One at a time, candidates from 11 films that contain sulfur are calculated with PBEsol in GPAW, until one shows a surface energy of 1.22 J/m² within 0.04 J/m².

For each candidate, the mean nearest-neighbour distance is already known from earlier calculations:

```
candidate,crystal structure,film,mean nearest-neighbour distance (Å)
Cd2TeS(11-20),P3m1,8.7 Å,2.5476
ZnSiCS(11-20),R3m,9.9 Å,1.9762
CdHgS2(11-20),P3m1,8.3 Å,2.4766
SnPbSeS(11-20),R3m,4.2 Å,2.6648
YNbSN2(11-20),P-6m2,5.5 Å,2.1009
Zn4Te2SeS(11-20),P3m1,10.2 Å,2.4254
Zn2TeS(11-20),R3m,6.1 Å,2.3523
CuBiS2(010),Pnma,3.9 Å,2.2777
CsCoCuS2(100),I-4m2,5.7 Å,2.4301
Ti2SO(010),Imm2,6.1 Å,2.0825
SnS(010),Pnma,8.1 Å,2.5534
```

The choice is guided by a trend seen in earlier results for films that contain sulfur: those with a larger mean nearest-neighbour distance mostly show a lower surface energy. For the first candidate, Ti2SO(010), the result is 1.63 J/m². Since the value is too high, the search turns to a larger mean nearest-neighbour distance, choosing CuBiS2(010) (2.2777 Å). It gives 0.29 J/m². A linear estimate places the target at a mean nearest-neighbour distance of about 2.1422 Å. The nearest candidate still available is YNbSN2(11-20), with 2.1009 Å, and its result is 1.03 J/m². The search ended without a match. Judging by the results so far and the rule that guided the search, the wanted crystal should have a mean nearest-neighbour distance between 2.0825 Å and 2.1009 Å, but none of the untried candidates falls in that range. The closest result was that of YNbSN2(11-20), at 1.03 J/m².